Calculations with HSE06 in VASP 6.6.1 were performed for one candidate at a time, in order to identify among 16 crystals of space group Pc one whose band gap is 1.120 eV, within 0.200 eV. The geometries were taken from an earlier relaxation with PBE.

The following table gives the known mean atomic mass of every candidate.

<table>
<tr><th>candidate</th><th>mean atomic mass (u)</th></tr>
<tr><td>CsRbCl8</td><td>50</td></tr>
<tr><td>HfTiO4</td><td>48</td></tr>
<tr><td>Zn2SiGeN4</td><td>36</td></tr>
<tr><td>CsRbBr8</td><td>86</td></tr>
<tr><td>Mg2SiGeN4</td><td>26</td></tr>
<tr><td>HfTiS4</td><td>59</td></tr>
<tr><td>HfTiSe4</td><td>90</td></tr>
<tr><td>ZrTiS4</td><td>45</td></tr>
<tr><td>Zn3Cd3Te2Se2S2</td><td>84</td></tr>
<tr><td>MgZnSi2N4</td><td>25</td></tr>
<tr><td>ZrGeO4</td><td>38</td></tr>
<tr><td>AlGaSbAs</td><td>73</td></tr>
<tr><td>TaNbN2</td><td>75</td></tr>
<tr><td>Zn2GeSnN4</td><td>47</td></tr>
<tr><td>GaAgSeS</td><td>72</td></tr>
<tr><td>CsRbI8</td><td>123</td></tr>
</table>

Earlier results for crystals of space group Pc show that those with a higher mean atomic mass mostly have a smaller band gap. This relation was used to guide the choice of candidates.

First, Zn3Cd3Te2Se2S2 was calculated, yielding a band gap of 1.567 eV. A crystal with a higher mean atomic mass was needed after this high value, and HfTiSe4, at 90 u, was calculated, giving 0.983 eV. With this, the sought crystal was found after two runs in total.